# Biaxial strain in the (0001) plane and the density of GaSe (R3m)

The biaxial strain in the (0001) plane is sought at which the density of GaSe (R3m) comes to 5.133 g/cm³, within 0.010 g/cm³. The density is calculated with r2SCAN+D3(BJ) in VASP. Given: calculations can be carried out at -1.2, 0, +1.2 and +2.4 % and at no intermediate or further setting.

The first run is at 0 % and gives 5.040 g/cm³.

Result so far: too low. Known relation: stretching a crystal usually lowers its density. Next setting accordingly: −1.2 %. Value: 5.129 g/cm³.

This is close enough to the target, and the search ends here after two runs.